The biaxial strain in the (100) plane at which WMo7 (P2/m) attains a given density

The biaxial strain in the (100) plane is sought at which WMo7 (P2/m) has a density of 10.858 g/cm³, within 0.030 g/cm³, using calculations with PET-MAD-S 1.6 in UPET 0.3.1. Runs could be performed at -2.4, -1.2, 0, +1.2 and +2.4 % and at no other settings.

A first calculation at 0 % gives 11.204 g/cm³. The result is too high, and because stretching a crystal usually lowers its density, the search moves to +2.4 %, where the value is 10.864 g/cm³. This falls within the tolerance, which concludes the search.